## Finding the strain along [001] under uniaxial stress at which NbFePb2O6 (P4/mmm) reaches a target density

Which strain along [001] under uniaxial stress gives NbFePb2O6 (P4/mmm) a density of 8.760 g/cm³, within 0.006 g/cm³? Runs with PBEsol in VASP are carried out until this is settled. Only the settings -0.8, 0, +0.8 and +1.6 % can be used in the calculations.

We begin at +0.8 % and obtain 8.811 g/cm³. The value obtained so far is too high. Since stretching a crystal usually lowers its density, the next run uses +1.6 %, which gives 8.760 g/cm³. This agrees with the target of 8.760 g/cm³ within the tolerance, which concludes the search after two runs.